## Search over biaxial strain in the (0001) plane for a target density of Al4CoNi3 (R-3m)

This search looks for the biaxial strain in the (0001) plane that gives Al4CoNi3 (R-3m) a density of 5.763 g/cm³, within 0.020 g/cm³. All runs use PBE in SIESTA. Calculations can be done for -1.5, 0, +1.5 and +3 % and for no other settings.

Run 1, at +3 %: 5.637 g/cm³. Current value: too low. Since stretching a crystal usually lowers its density, the search moves toward +1.5 %. The run at +1.5 % gives 5.769 g/cm³. This is close enough. The search is complete after two runs.